How a crystal with a target electron affinity is picked out from films with (10-10) faces

Among 9 films with (10-10) faces, the one with an electron affinity of 1.97 eV is to be found, to within 0.08 eV. The candidates are calculated one at a time in VASP with PBE+D3(BJ). The crystal structures used here had been relaxed beforehand with a different method, PBEsol. The table below gives the band gap for each candidate, as obtained in earlier calculations.

| candidate | crystal structure | film | band gap (eV) |
|---|---|---|---|
| ZnTe(10-10) | wurtzite | 3.7 Å | 2.204 |
| SiC(10-10) | P6_3mc | 5.3 Å, H-capped | 3.161 |
| CdTe(10-10) | P3_121 | 13.1 Å | 0.616 |
| Mg2ZnO3(10-10) | P-3m1 | 5.2 Å | 1.295 |
| GaAs(10-10) | wurtzite | 13.9 Å | 0.826 |
| AlN(10-10) | wurtzite | 16.2 Å | 2.774 |
| InAs(10-10) | wurtzite | 14.9 Å | 0.445 |
| AlP(10-10) | wurtzite | 6.7 Å | 1.810 |
| CaMgO2(10-10) | R-3m | 5.5 Å | 2.154 |

Earlier results for films with (10-10) faces show that those with a larger band gap mostly have a smaller electron affinity. This is used to guide the choice of the next candidate.

First, GaAs(10-10) is calculated, and a value of 4.01 eV is found. The result lies above the target. For this reason SiC(10-10) is taken next, as its band gap is larger (3.161 eV). A value of 1.95 eV is obtained. This result lies within the tolerance, and the search among the crystals is stopped here after two runs.